The question is at which biaxial strain in the (0001) plane the strain normal to the plane of Si7Sn (P3m1) reaches -0.7 %, within 0.1 %. It is answered by calculations with PBEsol in VASP 6.6.1. At settings other than -2, -1, +1 and +2 %, no runs could be done.

The first run, at -2 %, gives 0.8 %. The current result is too high, and a crystal that is stretched in a plane usually gets thinner across it. This fixes the side on which the next setting is chosen. At +1 % the calculation gives -0.4 %. By a linear estimate based on the last two runs, the target lies at about +1.7 %. The next run is therefore at +2 %, with the result -0.7 %. With this value the tolerance is met, and the search is complete.

The runs described above are listed below in the order in which they were carried out.

| strain (%) | normal strain (%) |
|---|---|
| -2 | 0.8 |
| 1 | -0.4 |
| 2 | -0.7 |